The density of AlAs (zinc blende) should reach 3.67 g/cm³ within 0.01 g/cm³. The biaxial strain in the (110) plane is varied to find the point. Method: PBE, program: GPAW. Calculations can be done for -1.6, -0.8, 0, +0.8 and +1.6 % and for no other settings.

The first run is at 0 %. It gives 3.59 g/cm³. Stretching a crystal usually lowers its density. The value so far is too low. So -0.8 % is tried next. It gives 3.63 g/cm³. By a straight line through the last two results, the target lies near -1.60 %. -1.6 % is the closest setting available. It yields 3.67 g/cm³. This lies within the tolerance. The search ends.

Here are the runs, in the order in which they were done.

\begin{tabular}{lr}
\hline
strain (\%) & density (g/cm³) \\
\hline
0 & 3.59 \\
-0.8 & 3.63 \\
-1.6 & 3.67 \\
\hline
\end{tabular}